Estimated Vickers hardness as a selection criterion for crystals of space group Cm

An estimated Vickers hardness of 3.98 GPa, within 0.30 GPa, is the target of this search among 11 crystals of space group Cm. For each candidate, the estimated Vickers hardness is obtained from a separate PBE calculation in the unnamed plane-wave code.

Below, each candidate is listed with its volume per atom from earlier calculations.

| candidate | volume per atom (Å³) |
|---|---|
| Al2AsP | 22.1 |
| Al5GaSb2As4 | 25.6 |
| Si6Ge2SnC3 | 16.9 |
| GaAlN2 | 11.2 |
| SiGe2Sn | 25.8 |
| AlGa2InSb4 | 31.6 |
| AlGaIn2Sb4 | 33.1 |
| AlGa2InSbAs3 | 26.6 |
| Al4In2As5P | 24.8 |
| Al4SbAs2P | 24.3 |
| AlInP2 | 23.4 |

The choice of candidates is guided by earlier results for crystals of space group Cm, in which a larger volume per atom mostly goes with a lower estimated Vickers hardness.

A first calculation is made for AlGa2InSbAs3, yielding 4.89 GPa.

The last result exceeds the target. A candidate with a larger volume per atom is therefore calculated: AlGa2InSb4 (31.6 Å³), which yields 3.83 GPa.

This crystal is therefore accepted as the one looked for, and the search is concluded.